The target was a volume per atom of 22.224 Å³, within 0.070 Å³, for Ga4As3P (Amm2), to be reached by choosing the biaxial strain in the (001) plane. The calculations were done with r2SCAN+rVV10 in the unnamed code. The settings open to the runs were limited to -3, -1.5, 0, +1.5 and +3 %.

The first calculation was done at +3 % and gave 22.570 Å³. The last value was too high. The next setting, 0 %, was taken from the side indicated by the fact that stretching a crystal usually gives it more volume, and the run gave 21.867 Å³. A straight line through the last two runs reached the target at about +1.5 %. The nearest available setting was +1.5 %, which gave 22.227 Å³. That value was close enough to 22.224 Å³, and the search stopped there, having taken three runs.